## Matching a required mean nearest-neighbour distance of ZrNi2 (cubic Laves) through the pressure

For ZrNi2 (cubic Laves), the pressure was varied to bring the mean nearest-neighbour distance to 2.5464 Å, within 0.0020 Å. Each run was an EAM calculation in LAMMPS 22 Jul 2025. Runs were possible only at the settings 0, 1.5, 3 and 6 GPa, so the calculations were limited to these values.

The search began at 0 GPa, with a result of 2.5623 Å. At this point the value was too high. From physics, pressure usually brings the atoms closer together. Following this, 3 GPa was run next and gave 2.5459 Å. With 2.5459 Å at 3 GPa, the target was met after two runs.